Calculations with SevenNet-l3i5 in SevenNet were used to find the share of Zn replaced by Mg that brings the density of Zn3Al2Si3N8 (Pm) to 4.4 g/cm³ within 0.1 g/cm³. The computed settings are restricted to 0, 33.3, 66.7 and 100 %.

At 66.7 %, the first calculation yields 3.5 g/cm³. As the value is below the target and its dependence on the setting is not yet known, a further run was made at 33.3 %, yielding 3.9 g/cm³. The target has not yet been reached in this direction. A run further on, at 0 %, gives 4.4 g/cm³. This meets the target within the tolerance, so the search terminates.

The runs are collected below in the order in which they were made.

| share replaced (%) | density (g/cm³) |
|---|---|
| 66.7 | 3.5 |
| 33.3 | 3.9 |
| 0 | 4.4 |